Using MACE-MPA-0 in MACE, I looked for the biaxial strain in the (0001) plane at which the in-plane stress of Ni4Si3Ge (R3) equals -2.3 GPa to within 0.2 GPa. I could only run the calculations at -1, -0.5, +0.5 and +1 %, so the answer has to come from those settings.

My first run, at -0.5 %, gives -1.2 GPa. So far the value was too high. It is well established that more stretching needs more tensile stress, so the next setting to try was -1 %, and it gave -2.4 GPa. This falls within the tolerance, and I stopped there.